We search 12 crystals of space group Amm2 for an effective electron mass of 0.69 mₑ within 0.02 mₑ, running r2SCAN in VASP on one candidate after another.

For each candidate, the minimum direct gap is known from earlier calculations and appears in the following table.

| candidate | minimum direct gap (eV) |
|---|---|
| CaHf2PbO6 | 3.85 |
| KZr2AlO6 | 3.94 |
| Mg3CdSeS3 | 2.54 |
| ScTaSn2O6 | 2.89 |
| WMoO6 | 1.86 |
| Al8As5P3 | 1.76 |
| NaScHf2O6 | 4.12 |
| CsCN | 5.68 |
| Ag5PS4Cl2 | 2.14 |
| Zn2Cd2TeSeS2 | 1.09 |
| Sr2TiPbO6 | 2.21 |
| AlGa3As3P | 1.38 |

For crystals of space group Amm2, earlier results link a larger minimum direct gap to a larger effective electron mass in most cases, and the search follows this trend. Starting with Mg3CdSeS3, we obtain 0.23 mₑ. That is too low, so the next candidate has a larger minimum direct gap: CsCN, at 5.68 eV. It gives 0.68 mₑ. The result lies within the tolerance, so this is the crystal we look for, found after two runs.